At which biaxial strain in the (11-20) plane does TeO3 (R-3c) attain a band gap of 2.40 eV, to within 0.02 eV? This was determined from r2SCAN calculations performed with the unnamed code. Calculations are available only at the following settings: -4.5, -3, -1.5 and 0 %.

The first run, at 0 %, gives 1.96 eV. The first run used the extreme setting and returned a value that was too low. This left settings on a single side of it, of which -3 % was tried next. The result was 2.33 eV.

The previous change moved the value toward the target without reaching it. Proceeding further, to -4.5 %, yields 2.45 eV. Between the neighbouring settings -4.5 % and -3 %, the computed values enclose the target of 2.40 eV, yet both lie outside the tolerance. The best available result is therefore that of -4.5 %, 2.45 eV. On linear interpolation, the target would be reached at approximately -3.9 %.